The aim was a volume per atom of 14.99 Å³ for HfNbNi2 (P4/mmm), with a tolerance of 0.04 Å³, reached by varying the pressure. All runs were done in UPET 0.3.1 at the PET-OMat-S level. Runs were available for 0, 3, 6 and 9 GPa, and only for these.

The run at 0 GPa came first and yielded 15.28 Å³. It is known that pressure lowers the volume per atom. With the value too high, 3 GPa was chosen next and gave 15.00 Å³. The search ended here, since the result was within the tolerance.